Question: which of 12 crystals that contain tin has a band gap of 3.442 eV, within 0.100 eV? The band gap is calculated with revTPSS in VASP 6.6.1, one candidate at a time. Structures: relaxed with LDA prior to the calculations reported here. Each candidate is listed with its mean atomic mass, which is already known.

```
candidate  structure  mean atomic mass (u)
GeSn6C5         P3m1                  70.4
Ba2SnO4       I4/mmm                  65.3
In2AgSn         Cmmm                 114.1
Pd3Sn          P-6m2                 109.5
Hf3SnO8         Pmm2                  65.2
ZrTiSn2O6       P4mm                  47.3
ZnSnN2           R3m                  53.0
Si3SnO8         P3m1                  27.6
SnSiO4            C2                  35.1
SiSn            R-3m                  73.4
Ge9Sn            R3m                  77.2
TiSnPb2O6     P4/mmm                  67.7
```

Earlier results for crystals that contain tin show that those with a higher mean atomic mass mostly have a smaller band gap. This guides the choice of candidates.

1. ZrTiSn2O6 is taken first. Result: 0.934 eV.
2. The result is too low. Si3SnO8, with a lower mean atomic mass of 27.6 u, follows and gives 3.585 eV.
3. A straight line through the previous two results gives a mean atomic mass of about 28.7 u for the target. Next is SnSiO4 (35.1 u), the nearest remaining, with 3.375 eV.

This is within the tolerance of the target, so this crystal is the one sought.